Task: find the biaxial strain in the (001) plane at which the band gap of CsTlAs2F12 (P-1) reached 4.61 eV, within 0.01 eV. Calculations were run with PBE in GPAW. Only the settings -3.6, -2.4, -1.2 and 0 % were available for runs.

A first calculation at 0 % gave 4.77 eV. The first run had used a setting at one end of the range, and its result was too high. Only settings on one side were left, so -1.2 % came next. It gave 4.71 eV. A linear estimate placed the target at about -3.2 %. The run was made at -3.6 % instead, as the nearest possible setting, and gave 4.61 eV. The search ended here, since the result was inside the tolerance. Total: three runs.

The runs were as follows, in the order they were done.

```json
[
  {"strain (%)": 0, "band gap (eV)": 4.77},
  {"strain (%)": -1.2, "band gap (eV)": 4.71},
  {"strain (%)": -3.6, "band gap (eV)": 4.61}
]
```